Task: find the pressure at which the density of Si7Ge8Sn (P-4m2) reaches 4.12 g/cm³, within 0.02 g/cm³. Calculations use PET-OMat-S in UPET. Results can be obtained only for 0, 2, 4 and 6 GPa.

First run, at 4 GPa: 4.30 g/cm³.

Current result: too high. From physics, pressure raises the density. So the search moves to 0 GPa. Result: 4.08 g/cm³.

Bracket: 0 GPa to 4 GPa. Next setting inside the bracket: 2 GPa. Result: 4.19 g/cm³.

No available setting hits the target. 4.12 g/cm³ lies between the results of the adjacent settings 0 GPa and 2 GPa, and both are outside the tolerance. The nearer one is 0 GPa, at 4.08 g/cm³. A linear estimate places the target at about 0.7 GPa.